This entry seeks the biaxial strain in the (001) plane at which AlGaCu2O4 (Imm2) has a minimum direct gap of 1.472 eV. A deviation of 0.010 eV is accepted. The runs use LDA in CP2K. Before these calculations, all structures were relaxed with r2SCAN. Each run must use one of the settings -1, -0.5, 0, +0.5 and +1 %.

Starting at +0.5 % gives a value of 1.356 eV. The value is too low. One run gives no direction. The second run, at +1 %, yields 1.297 eV.

The last two runs define a straight line. It meets the target at about -0.48 %. At -0.5 %, the nearest setting, the value is 1.477 eV. This lies within the tolerance, and the search ends.

Table of runs, in order of calculation:

| strain (%) | minimum direct gap (eV) |
|---|---|
| 0.5 | 1.356 |
| 1 | 1.297 |
| -0.5 | 1.477 |